The pressure at which the lattice parameter c of MgGeO3 (R32) reaches 13.497 Å, within 0.010 Å, is sought by calculations with PBE in CP2K 2026.2. Calculations are available for 0, 2, 4 and 8 GPa only.

Starting at 0 GPa, a value of 13.551 Å is obtained. So far the value is too high. 2 GPa is tried next, since pressure usually shortens the lattice parameters. It gives 13.494 Å. This is within the tolerance, and the search is ended. An interpolation between the runs gives about 1.89 GPa as the setting for exactly 13.497 Å.